**Matching a target lattice parameter b in BaSrHf2O6 (Imm2) by varying the pressure**

We want to find the pressure at which BaSrHf2O6 (Imm2) has a lattice parameter b of 7.9181 Å, allowing a tolerance of 0.0100 Å. The calculations use vdW-DF-C09 in SIESTA. The calculations are restricted to the following settings: 0, 5, 10 and 20 GPa.

The initial setting is 0 GPa, and it gives 8.2163 Å. With the value too high, the choice of the next setting follows from the fact that pressure usually shortens the lattice parameters. Accordingly, 5 GPa is tried next, and it yields 8.1331 Å.

Based on a linear estimate through the last two runs, the target should lie at about 17.9 GPa. At 20 GPa, the nearest available setting, the result is 7.9242 Å. This is within the tolerance of the target, so the search ends here.